Minimum optical phonon frequency among crystals of the Cu3Au type

We looked for a crystal among 11 crystals of the Cu3Au type whose minimum optical phonon frequency is 123.32 cm⁻¹, with a tolerance of 4.00 cm⁻¹. Each candidate was calculated in turn with PBEsol in GPAW.

Earlier calculations give us the mean nearest-neighbour distance of each candidate, listed in the following table.

```
candidate,mean nearest-neighbour distance (Å)
AlFe3,2.555
LaIn3,3.320
NiAu3,2.807
AgPt3,2.787
CaIn3,3.269
Ti3Cu,2.772
AgMo3,2.790
Ir3Pb,2.824
CaBi3,3.477
Ag3Hg,2.922
InFe3,2.657
```

Previous results for crystals of the Cu3Au type suggest that the mean nearest-neighbour distance and the minimum optical phonon frequency tend to move in opposite directions: a larger mean nearest-neighbour distance mostly means a lower minimum optical phonon frequency. We let this guide our choice.

For Ti3Cu, our first candidate, we get a minimum optical phonon frequency of 149.89 cm⁻¹. The value is above the target, so we picked Ag3Hg, which has a larger mean nearest-neighbour distance (2.922 Å). Its result is 87.95 cm⁻¹. A straight line through the last two results puts the target at a mean nearest-neighbour distance of about 2.836 Å. Of the candidates left, Ir3Pb comes nearest (2.824 Å), and it gives 70.34 cm⁻¹. The result for Ir3Pb is further from the target than before, which the rule of thumb did not predict. The mean nearest-neighbour distance is only part of the story, and the search goes on. To raise the result, a crystal with a smaller mean nearest-neighbour distance is taken: AgPt3 (2.787 Å). Its result is 124.19 cm⁻¹. Since this is within the tolerance of the target, we can stop here.